This example searches among 14 crystals of space group R3m. The goal is a transverse speed of sound of 3.10 km/s, within 0.10 km/s. Each run calculates one candidate with PBEsol in the unnamed plane-wave code. The mean atomic mass of each candidate is already known. It is listed below.

```
candidate    mean atomic mass (u)
Al3Ga2AsP4                   41.9
AlGaIn2Sb4                  101.7
AlIn4Sb5                    109.5
InHgPSe                     106.3
MgCd4Te3Se2                 101.5
Sc3AlInN5                    34.7
AlCdBiTe                    119.0
TaMoC2                       75.2
Al7Sb2As4P                   54.5
CsClO3                       43.3
V2Ru3Ge2                     78.6
In5Sb4As                    113.6
Ge2SnN4                      45.7
AlB4As2P3                    31.3
```

Earlier results for crystals of space group R3m show that those with a higher mean atomic mass mostly have a lower transverse speed of sound. We use this to choose the next candidate.

The search begins with AlGaIn2Sb4, which gives 2.10 km/s.

The value falls short of the target. Next is TaMoC2, with a lower mean atomic mass, namely 75.2 u. The calculation gives 2.27 km/s.

The result lies below the target. So we turn to Al7Sb2As4P, which has a lower mean atomic mass of 54.5 u. Its value is 3.11 km/s.

The search ends here, since this crystal is the one we looked for.